Finding the biaxial strain in the (0001) plane that gives GeSnSeS (R3m) a chosen volume per atom

This section searches for the biaxial strain in the (0001) plane that brings the volume per atom of GeSnSeS (R3m) to 22.422 Å³, to within 0.040 Å³, using PBEsol calculations in GPAW. The choice is limited to -2, -1, 0, +1 and +2 %, since these are the only settings at which runs can be made.

The result of the first run, at 0 %, is 22.701 Å³. Here the value is too high, and stretching a crystal usually gives it more volume. This points to −2 % as the next setting, which yields 22.315 Å³. Drawing a straight line through the two latest points puts the target at roughly −1.4 %. At −1 %, the nearest available setting, the result is 22.493 Å³. Since the results for −2 % and −1 % bracket 22.422 Å³ but neither is within the tolerance, no available setting meets the target. The closest result, 22.493 Å³, comes from −1 %. A linear estimate between the two puts the target at approximately −1.4 %.